The aim is to find, among 10 crystals of two elements, one whose elastic constant C44 comes to 13.2 GPa, within 3.0 GPa. I ran rev-vdW-DF2 in VASP 6.6.1 for one candidate at a time.

Here are the candidates with their volume per atom, as found in earlier calculations:

<table>
<tr><th>candidate</th><th>volume per atom (Å³)</th></tr>
<tr><td>SI2 (rutile)</td><td>36.95</td></tr>
<tr><td>NiBr2 (R-3m)</td><td>23.26</td></tr>
<tr><td>RuS2 (Pa-3)</td><td>14.88</td></tr>
<tr><td>YGa3 (Cu3Au type)</td><td>19.20</td></tr>
<tr><td>WO3 (ReO3 type)</td><td>13.98</td></tr>
<tr><td>P2O3 (Fd-3m)</td><td>16.60</td></tr>
<tr><td>CO (P2_13)</td><td>21.06</td></tr>
<tr><td>TaSe2 (CdI2 type)</td><td>21.82</td></tr>
<tr><td>HgI (I4/mmm)</td><td>35.43</td></tr>
<tr><td>GeS2 (P4_2/nmc)</td><td>22.19</td></tr>
</table>

For crystals of two elements, the earlier data suggest a pattern: the volume per atom and the elastic constant C44 mostly move in opposite directions. So when I needed a lower elastic constant C44, I looked at candidates with a larger volume per atom.

First I calculated YGa3 and got 39.8 GPa. The value lies above the target, so I went on to NiBr2, whose volume per atom is larger (23.26 Å³). It gave 6.0 GPa. Following a straight line through the last two results leads to a volume per atom of about 22.40 Å³. I ran GeS2, the nearest remaining candidate at 22.19 Å³, and obtained 13.5 GPa. This crystal is the one I was looking for, so the search ends here.